# Matching a desired ionisation energy within a set of films with (100) faces

We look for a crystal among 12 films with (100) faces whose ionisation energy is 7.12 eV, to within 0.10 eV. Each candidate is calculated in turn with PBEsol+D3(BJ), using SIESTA 5.4.2. The crystal structures used here had been relaxed beforehand with PBEsol.

The following table lists the band gap of each candidate, taken from earlier calculations.

| candidate | crystal structure | film | band gap (eV) |
|---|---|---|---|
| AlGa2Sb3(100) | Imm2 | 4.3 Å | 1.20 |
| Ga2InSb2P(100) | I-4m2 | 4.3 Å | 0.41 |
| Al2O3(100) | C2/m | 11.5 Å | 4.27 |
| SnO2(100) | I4/m | 10.7 Å | 0.81 |
| Al3SbAs2(100) | Imm2 | 8.3 Å | 0.99 |
| NaAgO2(100) | C2/m | 11.2 Å | 0.55 |
| KCuS2(100) | Cmcm | 13.5 Å | 0.20 |
| GaIn2P3(100) | I-4m2 | 10.1 Å | 0.89 |
| Ag2GeS3(100) | Cmc2_1 | 5.8 Å | 1.58 |
| AgAuTe(100) | Cmcm | 6.6 Å | 0.87 |
| MgGeO3(100) | Pnma | 5.1 Å | 2.09 |
| Zn3Hg3Te2Se4(100) | – | 11 Å, Te at the surface | 0.67 |

In earlier results for films with (100) faces, crystals with a larger band gap were mostly found to have a higher ionisation energy. This is taken into account when selecting the next candidate.

We start with AlGa2Sb3(100), which gives 4.83 eV. Since the value is too low, the next candidate is Al2O3(100), with a larger band gap of 4.27 eV. Its result is 7.06 eV. This crystal therefore meets the requirement, which completes the search.